**Adjusting pressure to reach a chosen band gap in ScGaIn2O6 (P-6m2)**

The question was at which pressure the band gap of ScGaIn2O6 (P-6m2) came to 1.758 eV, within 0.020 eV. This was answered by LDA calculations in SIESTA. The calculations started from structures already relaxed with PBE. We could run the calculations at 0, 2, 4, 6 and 8 GPa, and at no other settings.

Run 1 was made at 0 GPa and gave 1.529 eV.

The first run had used a setting at one end of the range, and its result was too low. Only settings on one side were left, so 2 GPa came next. It gave 1.610 eV.

The last two results, joined by a straight line, put the target near 5.7 GPa. The next run was at 6 GPa, the closest available, and gave 1.764 eV.

That met the target within the tolerance. The search was closed after three runs.